Using MACE 0.3.16 and MACE-MPA-0, a series of runs was performed on HfGeSn2O8 (Cmm2) to locate the strain along [100] under uniaxial stress at which its volume per atom equals 12.05 Å³ within 0.02 Å³. Calculations are available only at -3, -1.5, 0, +1.5 and +3 %.

The value obtained at -3 %, the starting point, is 11.61 Å³. The result up to this point is too low. Given that stretching a crystal usually gives it more volume, the setting 0 % is taken next, and it gives 11.82 Å³.

Fitting a straight line to the two most recent points suggests about +3.3 %. The closest setting that can be used is +3 %, where the result is 12.06 Å³. This result is close enough to the target, within the stated tolerance, and the search ends at this point.